To find the biaxial strain in the (100) plane at which Si6Ge7Sn (C2) attains a volume per atom of 22.209 Å³, within 0.030 Å³, we performed a series of PET-OMAD-S calculations with UPET 0.3.1. Since runs are possible only at -1, -0.5, 0, +0.5 and +1 %, the answer is restricted to these values.

An initial calculation at −0.5 % yields 21.953 Å³. It is known that stretching a crystal usually gives it more volume. As the current result was too low, this pointed to 0 % as the next setting, and the run there gave 22.081 Å³.

From a linear estimate through the previous two runs, the target should lie at about +0.50 %. The closest setting that can be used is +0.5 %, and it gives 22.205 Å³. The result is thus within the tolerance, and the search concluded after three runs in total.